**A target effective electron mass among crystals of four elements**

This part records a search among 15 crystals of four elements for an effective electron mass of 0.38 mₑ, within 0.07 mₑ. Each candidate was calculated on its own with PBE in GPAW.

Each candidate's band gap is known from earlier calculations and is given in the following table.

```
candidate          band gap (eV)
ScTaPb2O6 (Pmm2)            2.50
NaLaHf2O6 (Amm2)            3.73
ZrSiN2O (Cc)                3.34
Y3Sc2In3N8 (Pm)             1.25
RbKMn2F6 (Fm-3m)            2.54
NaCaIn3P4 (P-43m)           0.52
KAgGeS3 (P2_1)              1.65
Cd8Te6SeS (Pmm2)            0.46
Sc2AlIn3N6 (Cm)             1.14
Cd6TeSeS4 (C222)            0.67
KScZr2O6 (Amm2)             3.40
NaLi2Bi3S6 (C2/m)           1.41
Al4AsP3O16 (I-4)            4.83
Na3LiBrCl3 (Imm2)           4.44
AlGa2As2P (I-4m2)           1.05
```

For crystals of four elements, the earlier data suggest a pattern: the band gap and the effective electron mass mostly rise together. So when I needed a larger effective electron mass, I looked at candidates with a larger band gap.

1. First I calculated NaCaIn3P4 and got 0.07 mₑ.
2. That is too low, so I moved to a crystal with a larger band gap: Y3Sc2In3N8, at 1.25 eV. It gave 0.25 mₑ.
3. From a linear estimate through the last two results, the target lies near a band gap of 1.78 eV. The closest remaining candidate is KAgGeS3, at 1.65 eV. It gave 0.42 mₑ.

That matches the target of 0.38 mₑ within the tolerance, which makes this crystal the one sought. The search took three runs.